Using VASP 6.6.1 with PBEsol, we search for the biaxial strain in the (001) plane that brings the maximum zone-centre phonon frequency without LO shift of NaMgAs (P4/nmm) to 314.40 cm⁻¹ within 0.60 cm⁻¹. No setting other than -2.25, -1.5, -0.75 and 0 % can be sampled.

At -1.5 %, the initial calculation yields 318.25 cm⁻¹. The value is too high. To learn which way to move, a second run at -0.75 % is made, giving 314.19 cm⁻¹. This value falls inside the tolerance, which concludes the search. An interpolation between runs gives about -0.789 % for exactly 314.40 cm⁻¹.